Crystals of space group R3m: selection by density

Among 8 crystals of space group R3m, one is sought whose density equals 6.371 g/cm³ within 0.100 g/cm³. Each candidate is calculated in turn with PET-OMAD-S in UPET.

For all candidates, the mean atomic mass is available in advance, as shown below.

\begin{tabular}{lr}
\hline
candidate & mean atomic mass (u) \\
\hline
In2CS & 68 \\
BaPbTeSe & 138 \\
CdSnAs2 & 95 \\
GaInSbP & 84 \\
Ti3C2 & 34 \\
SiPb9 & 189 \\
Ga3InP4 & 56 \\
Hg5Te2Se3 & 150 \\
\hline
\end{tabular}

The choice is guided by earlier results for crystals of space group R3m, in which a higher mean atomic mass was mostly accompanied by a higher density. The first calculation is made for SiPb9 and yields 8.064 g/cm³. Since the result is above the target, a crystal with a lower mean atomic mass is chosen next. This is BaPbTeSe, whose mean atomic mass is 138 u, and its result is 6.587 g/cm³. Because the last result is too high, the search moves to a crystal with a lower mean atomic mass, namely CdSnAs2 (95 u). The result is 5.605 g/cm³. The search ended without a match. Judging from the results so far and the rule that guided the search, the sought crystal should have a mean atomic mass between 95 u and 138 u, but none of the untried candidates falls in that range. The closest result, 6.587 g/cm³, belonged to BaPbTeSe.